Which biaxial strain in the (001) plane gives Sc3AlInN5 (Imm2) the in-plane stress I want

At which biaxial strain in the (001) plane does the in-plane stress of Sc3AlInN5 (Imm2) reach 6.5 GPa, within 0.7 GPa? I answered this with PBE calculations in VASP. Runs are possible at -1.5, -0.75, +0.75 and +1.5 % and at no other settings.

At -0.75 % the result is -3.4 GPa. The result so far is too low. Since more stretching needs more tensile stress, I moved to +0.75 %, which gives 3.2 GPa. By a straight line through the two latest results the target lies at about +1.50 %. At +1.5 %, the closest available, I get 6.3 GPa. That is within the tolerance, so the search ends here.